Selecting one of the crystals of space group C2/m that contain carbon by its longitudinal speed of sound

Among 12 crystals of space group C2/m that contain carbon, I looked for one with a longitudinal speed of sound of 6.958 km/s (within 0.070 km/s), calculating candidates one by one with MACE-MPA-0 in MACE. Below, the candidates are listed with their mean atomic mass, known in advance.

<table>
<tr><th>candidate</th><th>mean atomic mass (u)</th></tr>
<tr><td>Hf2Ti3NbC6</td><td>55.5</td></tr>
<tr><td>Hf2TaNbC4</td><td>84.9</td></tr>
<tr><td>Ta2NbMoC4</td><td>74.8</td></tr>
<tr><td>Ta2Nb4C3</td><td>85.5</td></tr>
<tr><td>HfTaNb2C4</td><td>74.2</td></tr>
<tr><td>Ta2V2CN3</td><td>64.7</td></tr>
<tr><td>NbAl5C6</td><td>25.0</td></tr>
<tr><td>Ta3Nb2C5</td><td>78.9</td></tr>
<tr><td>Ta2Nb3C5</td><td>70.1</td></tr>
<tr><td>ZrAl5C6</td><td>24.8</td></tr>
<tr><td>ZrNb5C6</td><td>52.3</td></tr>
<tr><td>ZrHf5C6</td><td>88.0</td></tr>
</table>

Earlier results for crystals of space group C2/m that contain carbon show that those with a higher mean atomic mass mostly have a lower longitudinal speed of sound, and this is used to guide the choice of candidates.

For the first candidate, Hf2TaNbC4, the longitudinal speed of sound comes out as 7.122 km/s. The value is too high. Moving to a higher mean atomic mass, the next candidate was ZrHf5C6, with 88.0 u, and it gave 6.917 km/s. The result agrees with 6.958 km/s, which identifies this crystal as the one sought.